Calculations with PBEsol in VASP are used to answer one question: at which pressure does Tb (hcp) reach a lattice parameter c of 5.3869 Å, within 0.0100 Å? Not every setting can be computed. The runs are limited to 0, 2, 4 and 6 GPa.

The first run, at 0 GPa, gives 5.5783 Å. Here the result is too high. Since pressure usually shortens the lattice parameters, we can tell where to look rather than guess. The next run uses 4 GPa, and it yields 5.4112 Å. Still short of the target, we push on in the same direction. At 6 GPa the value is 5.3570 Å. No setting gives a result within the tolerance. The target, 5.3869 Å, lies between the results for the neighbours 4 GPa and 6 GPa. The closer of these is 4 GPa, at 5.4112 Å. If we interpolate linearly, the target would be reached at about 4.9 GPa.